**Searching among crystals of three elements for a crystal with a chosen mean nearest-neighbour distance**

This search looks among 11 crystals of three elements for a mean nearest-neighbour distance of 1.96 Å within 0.04 Å. Each candidate is calculated in turn with PET-OMat-S in UPET 0.3.1. Known values of mean atomic mass for the candidates are collected below.

| candidate | structure | mean atomic mass (u) |
|---|---|---|
| MgV2O4 | Imma | 27 |
| Cs4Sb3As3 | Cm | 112 |
| CaNi4S8 | R-3m | 41 |
| Si3Sn2C3 | R3m | 45 |
| W3MoB8 | P3m1 | 61 |
| GeSn2Pb | I2_12_12_1 | 129 |
| InAgSe2 | R-3m | 95 |
| Li2AgBi | Heusler | 83 |
| MgScGe2 | Amm2 | 54 |
| Lu3Te3N | P-62m | 132 |
| AlCoIr2 | P3m1 | 118 |

The choice of candidates draws on earlier results for crystals of three elements, in which those with a higher mean atomic mass mostly show a larger mean nearest-neighbour distance. A first calculation on Lu3Te3N yields 2.53 Å. Since the result is above the target, Li2AgBi is chosen next for its lower mean atomic mass of 83 u. Its result is 2.92 Å. Contrary to the rule of thumb, the value for Li2AgBi lies further off, so mean atomic mass does not settle everything. The search goes on from here. Since the result is too high, MgV2O4 is chosen next for its lower mean atomic mass of 27 u, and it gives 1.98 Å. The search is complete after three runs, since this crystal meets the target.